**Screening crystals of space group P6_3/mmc by elastic constant C11**

Which of 11 crystals of space group P6_3/mmc has an elastic constant C11 of 163.40 GPa, within 10.00 GPa? To find out, I calculated the elastic constant C11 of the candidates one at a time with PBEsol in the unnamed plane-wave code. For each candidate, the volume per atom has been calculated previously and is given in the following table.

<table>
<tr><th>candidate</th><th>volume per atom (Å³)</th></tr>
<tr><td>LiNbF3</td><td>17.377</td></tr>
<tr><td>In3Co</td><td>22.994</td></tr>
<tr><td>Ti3InN2</td><td>12.414</td></tr>
<tr><td>Hf2GaC</td><td>15.915</td></tr>
<tr><td>SrPdP</td><td>21.431</td></tr>
<tr><td>Zr2RuC</td><td>15.187</td></tr>
<tr><td>RbTlTe2</td><td>36.336</td></tr>
<tr><td>LiNbCl3</td><td>27.373</td></tr>
<tr><td>Ta4SiC3</td><td>12.219</td></tr>
<tr><td>Li2AuP</td><td>14.978</td></tr>
<tr><td>LiNbBr3</td><td>31.981</td></tr>
</table>

Among crystals of space group P6_3/mmc, a larger volume per atom has mostly gone together with a lower elastic constant C11 in earlier results, and this guided the search. I began with Ta4SiC3, whose elastic constant C11 came out as 453.03 GPa. This value is too high. A larger volume per atom was called for, so I chose LiNbCl3, at 27.373 Å³, which gave 44.12 GPa. Joining the last two results by a straight line suggests a volume per atom of about 22.953 Å³. I took In3Co (22.994 Å³), the nearest of those left, and obtained 46.39 GPa. As the value was too low, I moved to LiNbF3, whose volume per atom of 17.377 Å³ is smaller. It gave 56.43 GPa. That is too low, so I took a crystal with a smaller volume per atom next: Li2AuP, with a volume per atom of 14.978 Å³. It gave 156.34 GPa. This is the crystal I was looking for, so the search ends here.